Finding the biaxial strain in the (001) plane that gives Si6GeC5 (Cm) the wanted mean nearest-neighbour distance

Which biaxial strain in the (001) plane gives Si6GeC5 (Cm) a mean nearest-neighbour distance of 1.914 Å, within 0.001 Å? Calculations with PET-OMAD-S in UPET settle this. We can run the calculations only at -0.5, 0, +0.5 and +1 %.

Starting at 0 %, we obtain 1.919 Å. The current value is too high. Physics tells us that stretching a crystal usually moves its atoms apart. On that basis we pick −0.5 % next and get 1.914 Å. This meets the target of 1.914 Å within the tolerance, which ends the search after two runs.